## Screening point defects in crystals that contain arsenic for a target change in volume per atom

The goal is to find, among 10 point defects in crystals that contain arsenic, a crystal with a change in volume per atom of 3.34 %. A deviation of 0.20 % is accepted. The change in volume per atom of each candidate is computed separately with r2SCAN in VASP 6.6.1.

The distance to the site's neighbours of each candidate is known from earlier calculations. The values are listed below.

```
candidate	crystal structure	defect	mean distance to neighbours (Å)
In4As3P	R3m	C-doped, cell of 32 atoms	2.239
Al2Ga2Sb3As	Pm	25% Pb	2.882
Al4As3P	R3m	O-doped, cell of 32 atoms	2.274
Rh2As	antifluorite	P-doped, cell of 24 atoms	2.405
ZnSnAs2	I-42d	25% S	2.526
CdSiAs2	I-42d	Ag-doped, cell of 32 atoms	2.584
BaPd2As2	P4/mmm	12.5% Sb	2.770
AlGa4As4P	R3m	Sb-doped, cell of 30 atoms	2.583
RbZn4As3	P4/mmm	Te-doped, cell of 32 atoms	2.867
Tl2SnAs2S6	P-3	Pb-doped, cell of 33 atoms	2.657
```

Earlier results for point defects in crystals that contain arsenic show that those with a larger distance to the site's neighbours mostly have a larger change in volume per atom. This trend guides the choice of candidates.

First, Al2Ga2Sb3As with 25% Pb is calculated. The result is 4.41 %. The target is lower than this result. A candidate with a smaller distance to the site's neighbours is therefore chosen. Te-doped RbZn4As3, at 2.867 Å, gives 3.24 %. This crystal fulfils the target of 3.34 %. The search is complete.